Among 10 crystals that contain silver, a crystal with an elastic constant C12 of 89.41 GPa within 3.00 GPa is sought. The elastic constant C12 is obtained for one candidate after another from LDA calculations in GPAW 26.7.0.

Values of the formation energy from earlier calculations are available for all candidates and are tabulated below.

```
candidate              formation energy (eV/atom)
AgAu2Sn (P-6m2)                            −0.007
ZrZnAg2 (Heusler)                          −0.147
MgAgSn (half-Heusler)                      −0.230
MgZnAg2 (Heusler)                          −0.184
Li2AgPb (F-43m)                            −0.334
NiCu2Ag (P4/mmm)                            0.125
CuAgSn (I4/mmm)                             0.016
Ag2Se (antifluorite)                        0.059
GaAg (CsCl type)                            0.035
Ag3Sn (Cu3Au type)                         −0.019
```

For crystals that contain silver, earlier results indicate that the elastic constant C12 is mostly higher where the formation energy is higher. This trend is used to select the next candidate. Starting with ZrZnAg2, the calculation yields an elastic constant C12 of 133.21 GPa. To lower the result, the next crystal has a lower formation energy: Li2AgPb, at −0.334 eV/atom. Its calculation gives 49.43 GPa. Drawing a straight line through the two most recent results gives a formation energy of roughly −0.245 eV/atom. Among those left, MgAgSn (−0.230 eV/atom) is nearest and yields 58.05 GPa. Since the result falls short of the target, the next candidate should have a higher formation energy. This is MgZnAg2 (−0.184 eV/atom), which gives 99.32 GPa. The search is closed without a match. Based on the results obtained and the rule used to guide the search, the desired crystal should have a formation energy between −0.230 eV/atom and −0.184 eV/atom, but none of the remaining candidates falls in that range. The closest result was that of MgZnAg2, at 99.32 GPa.